**Matching a set transverse speed of sound within a group of crystals of space group Pm**

Which of 13 crystals of space group Pm has a transverse speed of sound of 3.515 km/s, within 0.090 km/s? The transverse speed of sound is calculated for one candidate at a time, with PBE in VASP. The volume per atom of every candidate is known from earlier calculations. It is listed in the following table.

```
candidate      volume per atom (Å³)
Al2Ga2Sb3As                    28.4
Al2GaInSb2As2                  28.2
AlGaIn2N4                      13.6
Al4SbAs2P                      24.3
MgZnCdHgSe4                    27.6
Al4As3P                        23.7
Si7SnC8                        11.2
CsK3Ag2Bi2                     39.5
Al2Ga3InP6                     21.7
Si2Ge3SnN8                     12.5
Mg2ZnCdO4                      13.4
AlInSbP                        28.0
Al2AsP                         22.1
```

Among crystals of space group Pm, a larger volume per atom mostly goes with a lower transverse speed of sound, according to earlier results. The search made use of this.

1. The first candidate is Al2GaInSb2As2. Its transverse speed of sound is 2.443 km/s.
2. This falls short of the target. Al2Ga3InP6 is chosen next, since its volume per atom of 21.7 Å³ is smaller. The result is 3.563 km/s.

The crystal meets the condition. The search took two runs.